# Screening of crystals that contain nitrogen for transverse speed of sound

The objective is to find, among 13 crystals that contain nitrogen, a crystal whose transverse speed of sound is 4.004 km/s within 0.080 km/s. Each candidate is calculated separately with PBEsol in VASP 6.6.1. The mean atomic mass of each candidate is already known and is listed below.

```
candidate	structure	mean atomic mass (u)
Zr2Si3GeN8	R3m	32.2
Y2Sc5InN8	P4/mmm	39.3
AlIn3N4	Cm	53.4
Sc2GaInN4	R-3m	41.3
AlGa4N5	I-4	37.6
Ga3As2N	P3m1	62.2
Y3InN4	R-3m	54.7
ZrSiN2O	Cc	32.7
AlB2N3	P3m1	15.1
Ti4CN2	I4/mmm	33.1
Fe3PdN	Pm-3m	57.6
Nb4Al2CN	P-3m1	56.5
HfTi2N3	Immm	52.7
```

The selection relies on a trend seen in earlier results for crystals that contain nitrogen: those with a higher mean atomic mass mostly have a lower transverse speed of sound.

The search begins with Ga3As2N. Its transverse speed of sound is calculated as 2.639 km/s. Since the result falls short of the target, the next candidate should have a lower mean atomic mass. This is Sc2GaInN4 (41.3 u), which gives 4.014 km/s. This is the crystal that was sought, and the search ends.